Finding the pressure that gives Ta2C (CdI2 type) a wanted volume per atom

Question: what pressure gives Ta2C (CdI2 type) a volume per atom of 13.59 Å³, within 0.05 Å³? Runs at several settings with PBE in VASP answer it. Only the following settings can be run: 0, 5, 10, 15 and 20 GPa.

We start at 0 GPa and obtain 13.98 Å³. The value so far is too high. Since pressure lowers the volume per atom, the next setting should lie on the side that corrects this, so the next run uses 5 GPa. It gives 13.72 Å³. That moved toward the target without reaching it. Going further, to 10 GPa, gives 13.49 Å³. Settings 5 GPa and 10 GPa are neighbours, and their results bracket 13.59 Å³. Neither is close enough. The nearest result comes from 10 GPa (13.49 Å³). Linear interpolation puts the target near 7.8 GPa.